For AgBr (zinc blende), the share of Ag replaced by Cu is sought at which the longitudinal speed of sound equals 3.096 km/s to within 0.040 km/s. The runs use PBEsol in VASP. Calculations can be done at 0, 25, 50, 75 and 100 % and at no other setting.

A first calculation at 100 % yields 3.597 km/s.
A value that is too high at the outermost setting leaves a single direction open. The search therefore continues with 50 % and obtains 3.112 km/s.
This is within the tolerance, and the search ends.